**A target minimum direct gap among crystals of four elements**

The aim is to find which of 11 crystals of four elements has a minimum direct gap of 3.559 eV to within 0.200 eV. Candidates are taken one at a time and calculated with LDA in VASP. We took the structures as relaxed with r2SCAN and did not relax them again.

The mean atomic mass is known beforehand for all candidates and is given in the following table.

| candidate | mean atomic mass (u) |
|---|---|
| Ba2Li2CS (P-6m2) | 55 |
| BaSrBi2O6 (Cm) | 74 |
| Ca2ZrSnO6 (I4/m) | 39 |
| Ge2BiSbS5 (Cm) | 71 |
| GaIn3Te2Se2 (C2) | 103 |
| Zn4SiSnO8 (F-43m) | 38 |
| HfZnGa2N4 (I-42m) | 55 |
| LaScAl2O6 (Imm2) | 33 |
| Na2La2Si3O10 (I4/mmm) | 33 |
| TaNbH2O6 (R-3) | 37 |
| Y2SiGeO7 (Cm) | 36 |

In crystals of four elements, as earlier results show, the minimum direct gap mostly decreases as the mean atomic mass becomes higher. This served as our guide in the search.

Our first candidate, Ge2BiSbS5, gives a minimum direct gap of 0.447 eV.

Since the value is too low, the next choice is LaScAl2O6, with a lower mean atomic mass of 33 u. Its result is 3.570 eV.

This is the crystal we were looking for, so the search ends here.